**Finding the biaxial strain in the (100) plane that gives Ge2N2O (Cmc2_1) a chosen minimum direct gap**

The aim here is a minimum direct gap of 2.708 eV for Ge2N2O (Cmc2_1), to within 0.020 eV, by adjusting the biaxial strain in the (100) plane. Each trial is a calculation with revPBE in GPAW. The crystal structures used here had been relaxed beforehand with a different method, PBE. Only the following settings can be computed: -1, 0, +1 and +2 %.

At 0 %, the starting point, the result is 2.808 eV.

The value is above the target, but from one run we cannot yet tell which way the setting should change. A second run at +1 % gives 2.699 eV.

At +1 % the result is 2.699 eV, which meets the target of 2.708 eV. The search took two runs.

An interpolation between the runs suggests that the value would be exactly 2.708 eV at about +0.92 %.